We search 13 crystals of two elements for one with a maximum zone-centre phonon frequency without LO shift of 632 cm⁻¹, within 20 cm⁻¹. Each candidate is calculated separately with PBEsol in VASP. Known values of the mean atomic mass for the candidates:

| candidate | structure | mean atomic mass (u) |
|---|---|---|
| GePb | wurtzite | 139.91 |
| MgF2 | P3_121 | 20.77 |
| TiPd | Pmma | 77.14 |
| TaS | NiAs type | 106.50 |
| Mg2Pb | antifluorite | 85.27 |
| GeN2 | Pa-3 | 33.55 |
| Na2S | P6_3/mmc | 26.01 |
| Mn2Co | Fmmm | 56.27 |
| ZrNi2 | cubic Laves | 69.54 |
| ScF3 | R-3c | 25.49 |
| CaPd5 | P6/mmm | 95.36 |
| CoNi | P4/mmm | 58.81 |
| HfIr3 | Cu3Au type | 188.79 |

For crystals of two elements, those with a higher mean atomic mass mostly have a lower maximum zone-centre phonon frequency without LO shift. We use this to choose the next candidate. The first candidate is ZrNi2. Its maximum zone-centre phonon frequency without LO shift comes out as 339 cm⁻¹. Too low. Next is MgF2, whose mean atomic mass is lower, at 20.77 u. The result is 633 cm⁻¹. That matches 632 cm⁻¹. The search ends after two runs.